This search concerns Mg4Zn3O7 (R-3m). We want its band gap to come to 2.59 eV, within 0.01 eV, by choosing the pressure. Each setting is calculated with PBEsol in VASP 6.6.1. The runs are limited to 0, 2, 4 and 8 GPa.

We start at 0 GPa. The result is 2.35 eV. The first run was made at an extreme setting. Its result was too low. That leaves only the settings on one side. The next choice is 4 GPa, which gives 2.47 eV. A linear estimate from the last two runs points to about 8.0 GPa. We take the nearest setting, 8 GPa. The result is 2.59 eV. The value lies within the tolerance. We stop after three runs.